**Finding, among crystals of space group Cmcm, a crystal that meets a required band gap**

The question here is which of 10 crystals of space group Cmcm has a band gap of 2.3 eV, within 0.2 eV. The band gap is calculated with HSE06 in VASP 6.6.1, for one candidate at a time. Before these calculations were made, the structures had been relaxed with a different method, r2SCAN. The candidates are listed below together with their mean atomic mass, which is known already.

| candidate | mean atomic mass (u) |
|---|---|
| Si | 28 |
| BaTe2O6 | 54 |
| Al3Sb2As | 67 |
| CuAgS | 68 |
| CaSO4 | 23 |
| SrCuO2 | 46 |
| Al3SbAs2 | 59 |
| CaTi2O5 | 27 |
| FePO4 | 25 |
| BiPSe4 | 93 |

Earlier results for crystals of space group Cmcm show that those with a higher mean atomic mass mostly have a smaller band gap. This guides the choice among the candidates.

The search starts with Al3Sb2As, and the result is 0.0 eV. Since the result falls short of the target, we turn to a lower mean atomic mass and take SrCuO2, with 46 u, which gives 0.0 eV. To raise the result, a crystal with a lower mean atomic mass is chosen, namely FePO4 at 25 u, and it yields 2.4 eV. With this value inside the tolerance, the crystal in question has been found.